I want the pressure at which TiSiP2I2 (Pm) has a lattice parameter c of 6.7167 Å, to within 0.0060 Å. To find it, I run rev-vdW-DF2 calculations in VASP 6.6.1. Runs are only possible at 0, 0.5, 1 and 2 GPa.

I start at 0.5 GPa, which gives 6.7459 Å. The result is too high. I know that pressure usually shortens the lattice parameters, so the next setting is 1 GPa. It gives 6.7133 Å. I am now within the tolerance of the target and stop after two runs.